We look for an ionisation energy of 3.65 eV, to within 0.10 eV, among 16 films with (110) faces, calculating the candidates one by one with PBE in SIESTA.

Before starting, we gather the mean nearest-neighbour distances of the candidates from earlier calculations, as shown in the table below.

| candidate | crystal structure | film | mean nearest-neighbour distance (Å) |
|---|---|---|---|
| ZnS(110) | – | 10 Å, S at the surface | 2.3186 |
| GaSb(110) | zinc blende | 17.6 Å | 2.6983 |
| Nb2O5(110) | C2/m | 3.7 Å | 1.8557 |
| ZnTe(110) | zinc blende | 15.3 Å | 2.6808 |
| ZnSnSbAs(110) | – | 9 Å, As at the surface | 2.6179 |
| K2NaF3(110) | – | 11 Å, Na at the surface | 2.4850 |
| InAs(110) | – | 11 Å, As at the surface | 2.6551 |
| BaTe(110) | rock salt | 19.7 Å | 3.4633 |
| BN(110) | zinc blende | 3.8 Å | 1.4984 |
| SiO2(110) | – | 12 Å, O at the surface | 1.7405 |
| Hf3Sn3Te2S10(110) | – | 8 Å, Te at the surface | 2.5149 |
| AlCuTe2(110) | I-42d | 4.3 Å | 2.5871 |
| TiSnSe4(110) | Imma | 8.0 Å | 2.5638 |
| SrF2(110) | fluorite | 6.1 Å | 2.4721 |
| GaCuSe2(110) | I-42d | 10.1 Å | 2.4301 |
| In2Si2O7(110) | C2/m | 10.5 Å | 1.7495 |

For films with (110) faces, earlier results suggest that the ionisation energy is mostly lower where the mean nearest-neighbour distance is larger. We let this guide the search. For the first candidate, SiO2(110), the calculation gives 8.03 eV. The value is too high. BaTe(110) has a larger mean nearest-neighbour distance, namely 3.4633 Å, so it comes next, giving 3.68 eV. This crystal meets the target of 3.65 eV within the tolerance, which ends the search after two runs.